Among 13 crystals of space group Cm, we want the one whose minimum direct gap lies within 0.100 eV of 1.488 eV. We calculate the minimum direct gap for one candidate at a time with LAK, using VASP. The structures used here were first relaxed with r2SCAN. The tabulated values were then calculated on those fixed structures. Each candidate's mean atomic mass is known beforehand and appears in the table below.

| candidate | mean atomic mass (u) |
|---|---|
| Al2In4Sb3P3 | 80.95 |
| Ga2AsP | 61.34 |
| Si5SnC6 | 27.60 |
| K2Na2H4SeS3 | 25.28 |
| YSc4InN6 | 38.97 |
| Si6Ge5C | 45.31 |
| ScAlO3 | 23.99 |
| Hg5PbSe3S3 | 128.60 |
| Ge6TeSe5 | 79.85 |
| BaSrBi2O6 | 73.89 |
| Si2Sn3 | 82.46 |
| Al2InBN4 | 29.45 |
| Al2Se2S | 48.79 |

For crystals of space group Cm, previous results indicate that the minimum direct gap mostly falls as the mean atomic mass rises: a higher mean atomic mass tends to mean a smaller minimum direct gap. The choice of candidate follows this trend.

First up is Ga2AsP, with a calculated minimum direct gap of 1.939 eV. That is above the target, so the next candidate should have a higher mean atomic mass: BaSrBi2O6, whose mean atomic mass is 73.89 u. It gives 1.421 eV. This is close enough to the target, and the search among the candidates ends here after two runs.